The pressure at which WSnSe4 (P2/m) reaches a chosen mean nearest-neighbour distance

Using rev-vdW-DF2 in VASP, we calculate the mean nearest-neighbour distance of WSnSe4 (P2/m) at several values of the pressure until it reaches 2.5743 Å, within 0.0008 Å. Here the available settings are 0, 1, 2 and 3 GPa, and results exist for no others.

A first calculation at 0 GPa yields 2.5804 Å. As the value we have is too high, we use the fact that pressure usually brings the atoms closer together to decide where to go next. This points to 2 GPa, for which the calculation gives 2.5695 Å. Taking the last two runs as points on a straight line puts the target at roughly 1.1 GPa. Running at 1 GPa, as near to that as the settings allow, gives 2.5748 Å. This meets the target of 2.5743 Å within the tolerance, which ends the search.